### Searching among sheets that contain bismuth for a target effective electron mass

This part of the report searches 12 sheets that contain bismuth for one with an effective electron mass of 0.156 mₑ, within 0.010 mₑ, and the effective electron mass of each candidate is calculated in turn with PBEsol in GPAW 26.7.0. From earlier calculations, the band gap is available for every candidate, as shown in the following table.

```
candidate,band gap (eV)
AgBiSb2Se6,0.50
AgBiAs2Se6,0.69
ScGeBiS4,1.15
HgBiSe2S,0.69
SrBiO2F,1.38
SrBiS2F,0.73
Ge2Bi2Te5,0.85
SrBiTe2F,0.82
Ge2Bi2S5,0.60
BiAs5Te7Se2,0.48
SrBiSe2F,0.69
Ta2BiAsS4O4,2.20
```

For sheets that contain bismuth, earlier results indicate that a larger band gap usually goes together with a larger effective electron mass. This helped in deciding which candidate to try. The first candidate is HgBiSe2S, whose effective electron mass comes out as 0.379 mₑ. The value is above the target, so the search moves to a candidate with a smaller band gap. This is AgBiSb2Se6, whose band gap is 0.50 eV, and it gives 0.104 mₑ. Drawing a straight line through the last two results, the target would be reached at a band gap of about 0.54 eV, so the nearest remaining candidate, Ge2Bi2S5 (0.60 eV), was calculated next and gives 0.151 mₑ. That is within the tolerance, which identifies this crystal as the one being searched for.